# Target Fermi velocity among crystals of space group Amm2

The aim is to find which of 13 crystals of space group Amm2 has a Fermi velocity of 2.363 ×10⁵ m/s, within 0.100 ×10⁵ m/s. The Fermi velocity is calculated with PBE in GPAW 26.7.0, one candidate at a time. The mean nearest-neighbour distance of each candidate is known from earlier calculations:

| candidate | mean nearest-neighbour distance (Å) |
|---|---|
| Ba2AlAs | 3.08 |
| FeCoB2 | 1.97 |
| YVCoAg | 2.48 |
| Ca2GeSn | 2.98 |
| YCoC2 | 1.83 |
| TiTaGe2 | 2.73 |
| YVCoAu | 2.49 |
| FeNiB2 | 1.96 |
| VSi | 2.54 |
| Ca2ZnPt | 2.82 |
| Zn2TeSe | 2.56 |
| Zr2CoAg | 2.66 |
| Ca2CdPd | 3.00 |

In crystals of space group Amm2, earlier results link a larger mean nearest-neighbour distance mostly to a higher Fermi velocity. This trend guides which candidate comes next.

1. We start with FeNiB2, which gives 3.444 ×10⁵ m/s.
2. This is too high, so a crystal with a smaller mean nearest-neighbour distance is next: YCoC2, at 1.83 Å. It gives 2.306 ×10⁵ m/s.

The result is within tolerance, and the search ends with this crystal after two runs.